### Selection among crystals that contain sulfur by band gap

The search covers 9 crystals that contain sulfur. Its aim is a band gap of 3.12 eV, within 0.07 eV. Each step is one calculation with optB86b-vdW in VASP 6.6.1. Earlier calculations provide the formation energy for all candidates. The table gives them.

\begin{tabular}{lrr}
\hline
candidate & structure & formation energy (eV/atom) \\
\hline
BeS & zinc blende & -1.2433 \\
Zn3GeTeSe2S & Pm & -0.4726 \\
TiSnSe3S & Cm & -0.7625 \\
Mg2Hg3SeS4 & R3m & -0.6839 \\
Zn2AlAgS4 & I-42m & -0.8806 \\
HgGeS & P3m1 & -0.2261 \\
Hg5Se3S2 & I-4m2 & -0.1460 \\
Zn5Se3S2 & I-4m2 & -0.7597 \\
GaInS2 & P-6m2 & -0.6601 \\
\hline
\end{tabular}

Among crystals that contain sulfur, a higher formation energy mostly goes with a smaller band gap. This rule comes from earlier results. It is used to pick the next candidate.

Candidate one is Zn5Se3S2. The calculated value is 1.41 eV.

A result that is too low calls for a lower formation energy. The candidate BeS has −1.2433 eV/atom. It yields 3.14 eV.

With this result the search is complete after two runs. This crystal is the answer.